# Finding the biaxial strain in the (11-20) plane that gives Al5Co2 (P6_3/mmc) a chosen density

Here the density of Al5Co2 (P6_3/mmc) should come out at 4.404 g/cm³, within 0.007 g/cm³. The unknown is the biaxial strain in the (11-20) plane. We search for it with PBEsol runs in VASP. Only a fixed set of settings is allowed: -0.8, 0, +0.8 and +1.6 %.

A first calculation at 0 % gives 4.451 g/cm³. The result so far is too high. Physics gives a guide here: stretching a crystal usually lowers its density. Following it, we choose +1.6 % and obtain 4.358 g/cm³. From the last two runs, a linear estimate gives roughly +0.81 %. The closest setting we can use is +0.8 %. There the value is 4.404 g/cm³. This meets the target of 4.404 g/cm³. We stop here.